The aim is to find, among 8 crystals of four elements, a crystal whose elastic constant C33 is 137.3 GPa to within 10.0 GPa. The elastic constant C33 was computed with PET-MAD-S 1.6 in UPET 0.3.1, one candidate at a time. Below, the candidates are listed together with their mean nearest-neighbour distance from earlier calculations.

```
candidate    structure  mean nearest-neighbour distance (Å)
MgAg2GeTe4         I-4                                 2.69
AlGa2InSb4        P3m1                                 2.68
Al3SbAsP          P3m1                                 2.46
Ti2MoSiC2       P6_3mc                                 2.20
AlGaWO6        P-42_1m                                 1.90
Li2TiWO6          P4/m                                 1.99
Al12CuAgIr2       P3m1                                 2.54
Cu2HgSiSe4         I-4                                 2.39
```

Earlier results for crystals of four elements show that those with a larger mean nearest-neighbour distance mostly have a lower elastic constant C33. We use this to guide the choice of candidates.

A first calculation for AlGa2InSb4 gives 100.4 GPa. Too low a value calls for a smaller mean nearest-neighbour distance. The next candidate is Al3SbAsP, at 2.46 Å, and it gives 135.1 GPa. That matches the target of 137.3 GPa, so this is the crystal sought, found after two runs.